The aim is to find the pressure at which the density of TaNb4N5 (R-3m) reaches 9.87 g/cm³, within 0.03 g/cm³. Calculations with PBE in VASP 6.6.1 are used to answer this. The choice is limited to 0, 3, 6 and 12 GPa, because runs were possible only at these settings.

Starting at 0 GPa gives a value of 9.58 g/cm³. Up to this point the value was too low. It is known that pressure raises the density, so the search moved to 6 GPa and obtained 9.76 g/cm³. The last two runs give a linear estimate of about 9.7 GPa. The nearest setting to this is 12 GPa, where the result is 9.93 g/cm³. No available setting meets the target. The results for 6 GPa and 12 GPa enclose 9.87 g/cm³, yet both lie outside the tolerance. Of these, 12 GPa comes closest with 9.93 g/cm³. Interpolating in a straight line gives about 9.9 GPa for the setting that would match.